The question is which of 12 crystals that contain selenium reaches a formation energy of -0.99 eV/atom, within 0.05 eV/atom. We answer it by calculating one candidate after the other with PET-MAD-S 1.6+D3(BJ) in UPET.

Earlier calculations have already provided the mean nearest-neighbour distance for all candidates. They are collected in the following table.

| candidate | structure | mean nearest-neighbour distance (Å) |
|---|---|---|
| Sn3Se2S4 | C2/m | 2.59 |
| Mo2SeS3 | Pmn2_1 | 2.42 |
| MgScSe2I | I-4m2 | 2.66 |
| MoSeS | R3m | 2.45 |
| GaCuSe2 | I-42d | 2.40 |
| TiSn4Se2S8 | P3m1 | 2.56 |
| Zn3SeS2 | Imm2 | 2.34 |
| BiSbSe3 | Cm | 2.84 |
| CdHg4TeSe4 | Imm2 | 2.68 |
| Hf4SeS7 | P3m1 | 2.55 |
| Zn4SnSe2S3 | R3m | 2.40 |
| Sb4Te3Se3 | C2/m | 2.88 |

Earlier results for crystals that contain selenium show that those with a larger mean nearest-neighbour distance mostly have a higher formation energy. We use this to guide the choice.

The first candidate is BiSbSe3, and its formation energy comes out as -0.37 eV/atom. Too high, then, and so the next candidate should have a smaller mean nearest-neighbour distance. We take Sn3Se2S4 (2.59 Å) and find -0.54 eV/atom. This is too high, so we turn to a crystal with a smaller mean nearest-neighbour distance: Mo2SeS3, whose mean nearest-neighbour distance is 2.42 Å. It gives -0.99 eV/atom. This is the crystal we were looking for, and the search ends here after three runs.